**Which of the crystals of three elements has the wanted mean nearest-neighbour distance**

The task is to find, among 10 crystals of three elements, a crystal whose mean nearest-neighbour distance is 2.878 Å to within 0.020 Å. The mean nearest-neighbour distance is computed with WC in SIESTA, one crystal after another. The following table gives the known mean atomic mass of each candidate.

```
candidate          mean atomic mass (u)
SnSiO4 (P-3m1)                    35.13
CaGa2C2 (P2/m)                    40.71
Li2AgPb (F-43m)                   82.24
Si7GeSn4 (Cm)                     62.01
Mn3Zn4Ni (Cmmm)                   60.63
LaH2F (P6/mmm)                    39.98
Al4As3P (P-43m)                   45.46
Cu2PdSn (Heusler)                 88.06
MnFePt2 (I-4m2)                  125.24
GaIn2P3 (I-4m2)                   65.38
```

Among crystals of three elements, a higher mean atomic mass has so far mostly gone with a larger mean nearest-neighbour distance. This guides the choice of the next candidate.

1. Starting with Al4As3P, we find a mean nearest-neighbour distance of 2.428 Å.
2. As the value falls short of the target, the next candidate is chosen with a higher mean atomic mass. This is Li2AgPb (82.24 u), which yields 2.884 Å.

So this is the crystal we were looking for.